### Selection from crystals of three elements on the basis of band gap

The task is to find which of 8 crystals of three elements has a band gap of 2.880 eV, to within 0.030 eV. The band gap is calculated for one candidate at a time with B3LYP in the unnamed plane-wave code. The geometries used here are those obtained from an earlier relaxation with PBE+D3(BJ). Each candidate's mean atomic mass is known in advance, as shown here.

| candidate | structure | mean atomic mass (u) |
|---|---|---|
| ScAuF4 | Cmmm | 53 |
| GaAuF4 | Cmmm | 57 |
| InAuF4 | Cmmm | 65 |
| ZnSn3O4 | Pmm2 | 61 |
| InCuCl4 | P2/m | 53 |
| ZnSn3O4 | P-1 | 61 |
| ZnSn3O4 | Fmm2 | 61 |
| WTeSe | R3m | 130 |

In crystals of three elements, earlier calculations show the band gap tending to be smaller when the mean atomic mass is higher. Candidates are chosen with this in mind.

First candidate: GaAuF4, giving a band gap of 2.107 eV. Next comes ScAuF4, chosen for its lower mean atomic mass of 53 u because the last result was too low, and it yields 2.872 eV. This is the crystal sought, and the search ends after two runs.